Which of 15 crystals of space group Cm has a formation energy of -0.57 eV/atom, within 0.06 eV/atom? We answer this by calculating the formation energy with PBEsol in VASP 6.6.1, one candidate after the other. Earlier calculations give the mean nearest-neighbour distance of each candidate, listed in the table below.

| candidate | mean nearest-neighbour distance (Å) |
|---|---|
| In4Ag5Sn | 2.86 |
| Si7GeSn2C2 | 2.13 |
| Ti4SN4O | 1.91 |
| Mg5Se2S3 | 2.47 |
| TaNb2CoRu8 | 2.68 |
| Ga2InAs3 | 2.48 |
| Mg3Zn2CdTe6 | 2.69 |
| Sc5AlInN7 | 2.18 |
| TaV3B4 | 2.03 |
| AlGa5As3P3 | 2.38 |
| Zn4Hg4Se3S5 | 2.40 |
| Pb4TeS3 | 2.84 |
| VW2Si3 | 2.47 |
| ZrHf5Al2N2 | 2.35 |
| Ge2Sn2Te3Se | 2.83 |

The search is guided by a trend seen in earlier results for crystals of space group Cm. Those with a larger mean nearest-neighbour distance mostly also have a higher formation energy.

Our first calculation, for Pb4TeS3, gives a formation energy of -0.36 eV/atom. The result is above the target. We move to a crystal with a smaller mean nearest-neighbour distance, Mg3Zn2CdTe6 at 2.69 Å, and obtain -0.59 eV/atom. Its result is within the tolerance, so the search stops here with this crystal as the answer.